Which of the crystals that contain titanium has the wanted density of states near the Fermi level

The target is a density of states near the Fermi level of 1.54 states/eV per atom, with a tolerance of 0.05 states/eV per atom. The candidates are 14 crystals that contain titanium. The density of states near the Fermi level comes from v2-sregTM calculations in VASP, one crystal at a time. Before these calculations, each structure had been relaxed with r2SCAN. For all candidates, the mean atomic mass is known in advance. It is listed here.

<table>
<tr><th>candidate</th><th>mean atomic mass (u)</th></tr>
<tr><td>TiGe2 (P6_222)</td><td>64.38</td></tr>
<tr><td>Zr2Ti2CN3 (R3m)</td><td>41.53</td></tr>
<tr><td>TiAlAg2 (P4/mmm)</td><td>72.65</td></tr>
<tr><td>TiCoSiGe (Pmn2_1)</td><td>51.88</td></tr>
<tr><td>Ti4AlSiN2 (P-6m2)</td><td>34.32</td></tr>
<tr><td>TiAlPt2 (P4/mmm)</td><td>116.25</td></tr>
<tr><td>TiAlCu2 (P4/mmm)</td><td>50.49</td></tr>
<tr><td>TiIr (CsCl type)</td><td>120.04</td></tr>
<tr><td>Ba2TiTaO6 (Fm-3m)</td><td>59.95</td></tr>
<tr><td>TiSi (Pnma)</td><td>37.98</td></tr>
<tr><td>TiV2C2 (R-3m)</td><td>34.75</td></tr>
<tr><td>Ti2Cu3 (I4/mmm)</td><td>57.27</td></tr>
<tr><td>Ti2AlMo (Heusler)</td><td>54.67</td></tr>
<tr><td>Ti2CuMo (Heusler)</td><td>63.81</td></tr>
</table>

For crystals that contain titanium, the mean atomic mass and the density of states near the Fermi level mostly rise together. Earlier results show this. The choice of the next candidate follows it.

First candidate: Ti2AlMo, with a density of states near the Fermi level of 0.69 states/eV per atom.

The value falls short. Moving to a higher mean atomic mass, the next candidate is TiAlPt2 (116.25 u). It gives 0.74 states/eV per atom.

Below the target. The search turns to TiIr, whose mean atomic mass is 120.04 u, a higher value. Its result is 1.73 states/eV per atom.

Search closed without a match after three runs. The results so far and the search rule put the wanted mean atomic mass between 116.25 u and 120.04 u. No untried candidate has a mean atomic mass in that interval. The closest result was that of TiIr, at 1.73 states/eV per atom.